A target Young's modulus among crystals of space group Amm2

Among 8 crystals of space group Amm2, we look for one with a Young's modulus of 75.7 GPa within 7.0 GPa. PET-MAD-S 1.6 calculations in UPET handle one candidate after the other. The following table lists the volume per atom for each candidate, taken from earlier calculations.

| candidate | volume per atom (Å³) |
|---|---|
| Mg3Cu5 | 14.3 |
| Hf3Ti3Si4 | 16.6 |
| ZrPN3 | 14.6 |
| VTlF8 | 13.3 |
| KNa2S3 | 25.1 |
| Ge4SnPb3 | 31.4 |
| Al4Sb3As | 27.8 |
| VMoSi3Ge | 13.3 |

In earlier results, crystals of space group Amm2 whose volume per atom is larger mostly show a Young's modulus that is lower. The choice of candidates relies on this. The search begins with Ge4SnPb3, which gives 50.1 GPa. Too low, so we choose Al4Sb3As, whose volume per atom is smaller at 27.8 Å³. Its result is 73.8 GPa. This crystal reaches the target of 75.7 GPa within the tolerance, and the search stops.